### Searching crystals that contain scandium for a target formation energy

The task: find one of 12 crystals that contain scandium whose formation energy is -0.6231 eV/atom, within 0.0500 eV/atom. We calculate candidates one by one with LDA in GPAW.

The table below shows the mean nearest-neighbour distance for each candidate, taken from earlier calculations.

| candidate | mean nearest-neighbour distance (Å) |
|---|---|
| ScInPd2 (Heusler) | 2.778 |
| ScGa2 (P6/mmm) | 2.605 |
| ScAu4 (I4/m) | 2.850 |
| Sc3AlN (Pm-3m) | 2.342 |
| YScO3 (R-3c) | 2.068 |
| ScGaN2 (P3m1) | 1.985 |
| YScGa10Co2 (Pmmm) | 2.519 |
| Sc5GaN6 (P-6m2) | 2.088 |
| Y6ScInN8 (C2/m) | 2.343 |
| ScGaCu2S4 (I-42m) | 2.282 |
| Sc2GeTe2S2 (I-4m2) | 2.648 |
| ScCu2Si2 (I4/mmm) | 2.400 |

The choice follows a trend from earlier results for crystals that contain scandium: a larger mean nearest-neighbour distance mostly comes with a higher formation energy.

Candidate one is Sc2GeTe2S2. The calculation gives -1.0582 eV/atom. The value falls short. We choose ScInPd2, whose mean nearest-neighbour distance of 2.778 Å is larger. The calculation yields -0.8842 eV/atom. This is too low. So we pick a crystal with a larger mean nearest-neighbour distance: ScAu4, with 2.850 Å. It gives -0.6249 eV/atom. This is within the tolerance of the target, and the search stops after three runs.